**Setting the share of P replaced by As to match a wanted density for GaInP2 (Pmc2_1)**

This search looks for the share of P replaced by As that brings the density of GaInP2 (Pmc2_1) to 4.355 g/cm³ within 0.040 g/cm³, using UPET with PET-OMat-S. The set of settings that can be run is fixed to 0, 25, 50, 75 and 100 %.

At 75 %, the first calculation comes out at 5.026 g/cm³. Too high so far. A second run at 50 % will show which direction to take, and it gives 4.822 g/cm³. We are getting closer but are not there yet, so we continue to 25 % and obtain 4.594 g/cm³.

The direction is right and the step was too short. Going on to 0 %, we get 4.349 g/cm³. This is within the tolerance of the target, so the search stops here. An interpolation between the calculated points puts exactly 4.355 g/cm³ at around 0.6 %.